The question was which of 12 crystals that contain zinc had a minimum direct gap of 1.346 eV, within 0.080 eV. We calculated the minimum direct gap one candidate at a time, with HSE06 in VASP. The geometries came from an earlier relaxation with r2SCAN.

The table below lists the known mean atomic mass of each candidate.

```json
[
  {"candidate": "Mg4ZnO5 (I4/mmm)", "mean atomic mass (u)": 24.26},
  {"candidate": "Mg2Zn2CdTe5 (Imm2)", "mean atomic mass (u)": 92.98},
  {"candidate": "ZnCd5O6 (P-3m1)", "mean atomic mass (u)": 60.29},
  {"candidate": "ZnPb2Te2Se (P3m1)", "mean atomic mass (u)": 135.66},
  {"candidate": "ZnTe (P6_422)", "mean atomic mass (u)": 96.49},
  {"candidate": "Mg3ZnSe4 (P-43m)", "mean atomic mass (u)": 56.77},
  {"candidate": "La2ZnNiO6 (R-3)", "mean atomic mass (u)": 49.79},
  {"candidate": "HfZnCu2S4 (I-4)", "mean atomic mass (u)": 62.40},
  {"candidate": "MgZn3Te4 (P3m1)", "mean atomic mass (u)": 91.36},
  {"candidate": "CdZnS2 (I-42d)", "mean atomic mass (u)": 60.48},
  {"candidate": "Zn8Te7Se (Pmm2)", "mean atomic mass (u)": 93.45},
  {"candidate": "Zn2BeSeS2 (P3m1)", "mean atomic mass (u)": 47.14}
]
```

Among crystals that contain zinc, a higher mean atomic mass had mostly gone with a smaller minimum direct gap in earlier results. We used this to choose.

1. The first candidate was CdZnS2. Its minimum direct gap came out as 2.620 eV.
2. The result was above the target. We chose Mg2Zn2CdTe5, whose mean atomic mass was higher at 92.98 u. It gave 2.233 eV.
3. Too high. The next candidate needed a higher mean atomic mass. ZnTe had 96.49 u and gave 1.342 eV.

This was the one. It met the target of 1.346 eV, and the search ended after three runs.